This section seeks the share of O replaced by S for which Li2SnO3 (Cmc2_1) attains a Debye temperature of 272.88 K, allowing a deviation of 4.00 K. The Debye temperature is calculated with MACE-MPA-0+D3(BJ) using MACE. Runs were possible at 16.7, 66.7, 83.3 and 100 % only, and the discussion below is confined to these settings.

A first run is made at 66.7 %, yielding 292.29 K. Because the value is too high and one run does not show which way to move, a second setting, 83.3 %, is tried. The result there is 284.12 K. The value moved towards the target but did not reach it. A calculation further along, at 100 %, gives 274.07 K. The result agrees with the target of 272.88 K to within the tolerance, so no further runs are required.